Target: a volume per atom of 33.8 Å³ for CdHgAsI (R3m), within 0.1 Å³. Setting: biaxial strain in the (11-20) plane. Method: PBEsol in CP2K 2026.2. Runs can be done only at 0, +0.75, +1.5 and +2.25 %, and at no other settings.

We start at +2.25 %, which gives 34.4 Å³. +1.5 % comes next, because the value is too high and stretching a crystal usually gives it more volume. This run gives 34.1 Å³. Using a straight line through the two latest runs, the estimate is about +0.75 %. The nearest setting available is +0.75 %. Result: 33.8 Å³. The run at +0.75 % gives 33.8 Å³ and meets the target. The search took three runs in total.